### Which of the crystals that contain magnesium has the minimum direct gap we want

Among 12 crystals that contain magnesium, I searched for one with a minimum direct gap of 0.758 eV, within 0.100 eV. The calculations used HISS in the unnamed plane-wave code, one candidate per run. The structures were not relaxed with the method used here. That step was done with r2SCAN. The mean atomic mass is already known for each candidate. Here it is:

```
candidate             mean atomic mass (u)
Mg2Ge (antifluorite)                    40
Mg2C3 (Pnnm)                            17
MgCdSn2P4 (I-4)                         62
MgSnPb2Te4 (P2/m)                      133
MgNb2S4 (Pnnm)                          48
MgCu2SnSe4 (I-42m)                      73
Mg2InAgS4 (I-42m)                       50
MgCdPb2P4 (I-4)                         84
MgS (P4_2/mnm)                          28
Mg4Te3Se (P-4m2)                        70
Mg2GaIn3O8 (R-3m)                       42
MgTe (P4_2/mnm)                         76
```

Earlier results tell us something about crystals that contain magnesium. When the mean atomic mass is higher, the minimum direct gap is mostly smaller. I relied on that.

Mg2GaIn3O8 came first. Its minimum direct gap is 4.620 eV.

Too high, so I picked MgSnPb2Te4, whose mean atomic mass is higher at 133 u. Its result is 0.807 eV.

That settles it, after two runs in total.